Aim: find the strain along [1-100] under uniaxial stress at which LaAgSO (P3m1) has a minimum direct gap of 0.247 eV, within 0.005 eV, using PBE in SIESTA. Settings are limited to 0, +1.2, +2.4 and +3.6 %.

First run at 0 %: 0.349 eV.

Because the first run already sits at the end of the available range and its result is too high, the search continues on the one remaining side with +1.2 %, which yields 0.304 eV.

Drawing a straight line through the last two results puts the target near +2.7 %. The closest available setting is +2.4 %, which gives 0.268 eV.

The linear estimate from the last two runs is about +3.1 %, so the next run is at +3.6 %, the nearest setting: 0.244 eV.

That is close enough to the target of 0.247 eV, and the search stops after four runs.